To locate the biaxial strain in the (001) plane at which ZrHf3O8 (P1) attains a volume per atom of 10.868 Å³ within 0.020 Å³, we performed r2SCAN calculations in VASP 6.6.1 at several settings. Only the settings -1.5, -0.75, 0, +0.75 and +1.5 % are admissible in the runs, which means that the search proceeds over these values alone.

At +1.5 %, the starting point of the search, the result is 11.309 Å³. As the current result is too high and stretching a crystal usually gives it more volume, the search continues on the side this indicates, with +0.75 %. That run gives 11.197 Å³. A straight line through the last two runs reaches the target at about −1.45 %. The nearest available setting is −1.5 %, and there the calculation gives 10.864 Å³. That is close enough to the target, so the search stops at this point, having taken three runs.